**The shear strain between [110] and [001] at which GaN (zinc blende) reaches the wanted minimum direct gap**

The question was at which shear strain between [110] and [001] the minimum direct gap of GaN (zinc blende) reaches 2.119 eV, to within 0.009 eV. I've tried to answer it with r2SCAN calculations in the unnamed code. I should mention that I'm limited to 0, +1.5, +3 and +4.5 %, and runs at any other setting aren't possible.

To begin with I did a run at 0 % and got 2.168 eV. The first run used a setting at one end of the range, and its result was too high. That leaves only the settings on one side, so I tried +1.5 % next, which gave 2.115 eV. That falls within the tolerance, so no further runs were needed.